**Effect of pressure on the mean nearest-neighbour distance of Ni3S4 (Fd-3m), with a target value in view**

I search for the pressure that brings the mean nearest-neighbour distance of Ni3S4 (Fd-3m) to 2.13 Å ± 0.01 Å, calculating with r2SCAN in VASP 6.6.1. The settings I can compute are limited to 0, 4, 8 and 12 GPa.

My first run is at 0 GPa. It gives 2.20 Å.

Result so far: too high. It is known that pressure usually brings the atoms closer together, which points to 8 GPa. That run gives 2.15 Å.

From a straight line through the last two points, the target lies at roughly 11.2 GPa. I use 12 GPa and get 2.13 Å.

That is within the tolerance, so the search ends here.